### Which of the crystals that contain carbon has the wanted density

Question: which of these 11 crystals that contain carbon reaches a density of 5.58 g/cm³, within 0.30 g/cm³? I answer it by calculating candidates one by one with r2SCAN in VASP.

The mean atomic mass of each candidate is already known and listed below.

```json
[
  {"candidate": "TiWC (R3m)", "mean atomic mass (u)": 81.2},
  {"candidate": "Nb2V2CN3 (P4mm)", "mean atomic mass (u)": 42.7},
  {"candidate": "SiGe4SnC6 (Cm)", "mean atomic mass (u)": 42.4},
  {"candidate": "Sn7C (P-43m)", "mean atomic mass (u)": 105.4},
  {"candidate": "Si7C9 (P3m1)", "mean atomic mass (u)": 19.0},
  {"candidate": "WGeC2 (R3m)", "mean atomic mass (u)": 70.1},
  {"candidate": "MoC (rock salt)", "mean atomic mass (u)": 54.0},
  {"candidate": "ZrNb3Mo2C3 (P3m1)", "mean atomic mass (u)": 66.4},
  {"candidate": "Ta5NbC3 (Cm)", "mean atomic mass (u)": 114.9},
  {"candidate": "InC (P6_3/mmc)", "mean atomic mass (u)": 63.4},
  {"candidate": "HfTa2C3 (Immm)", "mean atomic mass (u)": 96.1}
]
```

Earlier results for crystals that contain carbon show that those with a higher mean atomic mass mostly have a higher density. I use this to choose the next candidate.

1. I begin with Si7C9 and get a density of 3.09 g/cm³.
2. The value is too low, so the next candidate is SiGe4SnC6, with a higher mean atomic mass of 42.4 u. It yields 5.71 g/cm³.

This crystal is the answer, and I need no further candidates.